Target maximum zone-centre phonon frequency without LO shift among crystals that contain titanium

This record asks which of 10 crystals that contain titanium has a maximum zone-centre phonon frequency without LO shift of 291 cm⁻¹, to within 20 cm⁻¹. The maximum zone-centre phonon frequency without LO shift is calculated for one candidate at a time with PBEsol in GPAW 26.7.0.

The candidates and their volumes per atom, as obtained in earlier calculations, are as follows:

```
candidate,volume per atom (Å³)
TiMoSi2 (P-6m2),14.6
TiMo (CsCl type),15.3
ZrTiSi2 (Cmmm),15.8
TiVSi2 (P4/mmm),15.1
TiAlMo2C2 (P6_3/mmc),11.9
CaTiO3 (R3m),11.5
TiAg (P4/nmm),16.6
TiCuPt (half-Heusler),15.9
TiCrSi2 (Imm2),13.2
Ti2WGe6 (C222),15.2
```

Earlier work on crystals that contain titanium suggests that their volumes per atom and maximum zone-centre phonon frequencies without LO shift mostly move in opposite directions, a larger volume per atom going with a lower maximum zone-centre phonon frequency without LO shift. That guided the selection here.

The first candidate is TiAlMo2C2, with a maximum zone-centre phonon frequency without LO shift of 725 cm⁻¹.

The value is above the target, so TiAg is chosen for its larger volume per atom of 16.6 Å³. Its result is 305 cm⁻¹.

As this is close enough to the target of 291 cm⁻¹, no further crystals were examined.